Question: at which biaxial strain in the (100) plane does Mg3AsP (Cmme) reach a band gap of 0.597 eV, to within 0.010 eV? The answer comes from PBEsol+D3(BJ) calculations run in GPAW 26.7.0. All geometries were relaxed with PBE first, and the values here were calculated on those. Keep in mind that results exist only at -3, -2, -1 and 0 %.

We start at -1 %, which gives 0.516 eV.

This is too low. A single run can't tell us which way to move, so the next run is at -3 %, giving 0.635 eV.

A straight line through the last two runs reaches the target at about -2.4 %. The nearest available setting is -2 %, which gives 0.595 eV.

That is within the tolerance, so the search stops here.